### BAs (zinc blende): biaxial strain in the (001) plane needed for a chosen minimum direct gap

This search looks for the biaxial strain in the (001) plane that brings the minimum direct gap of BAs (zinc blende) to 3.71 eV, within 0.02 eV, using G0W0@PBEsol in VASP 6.6.1. The crystal structures had been relaxed with PBEsol before these calculations. The settings open to us are limited to 0, +0.75, +1.5 and +2.25 %.

First run at 0 % gives 4.11 eV.

Result too high at the extreme setting used first. Only one side is left to try, starting with +0.75 %: 3.98 eV.

Following a straight line through the last two runs, about +2.31 % should hit the target. At +2.25 %, the nearest setting available, the result is 3.71 eV.

Close enough to 3.71 eV, and the search stops here.